The minimum direct gap of 11 crystals that contain tin is calculated one by one with HSE06 (VASP) until one reaches 1.1 eV within 0.2 eV. Crystal structures were relaxed with r2SCAN before these calculations. Table of candidates with mean atomic mass, known in advance:

| candidate | structure | mean atomic mass (u) |
|---|---|---|
| Hf2SnO6 | Immm | 63.5 |
| ZrTiSn2O6 | Pmm2 | 47.3 |
| MgCu2SnS4 | I-42m | 49.8 |
| TiPtSn2Se8 | C2/m | 92.7 |
| CdHgSnSe3 | P3m1 | 111.4 |
| Ca3HfSnO7 | I4mm | 44.1 |
| SiGeSnO6 | P2 | 35.0 |
| Ti2SnPb3O9 | Pm | 65.3 |
| SnPb2Se3 | P-3m1 | 128.3 |
| Sc2GeSnO7 | Cm | 35.7 |
| ZnSnP2 | P-4m2 | 61.5 |

Previous results for crystals that contain tin: higher mean atomic mass, mostly smaller minimum direct gap. Used to order the candidates.

1. The first candidate, Ti2SnPb3O9, gives 3.5 eV.
2. Above target, so higher mean atomic mass next: CdHgSnSe3, mean atomic mass 111.4 u, gives 1.2 eV.

That meets the target of 1.1 eV, so this crystal is the one looked for. Stopped after two runs.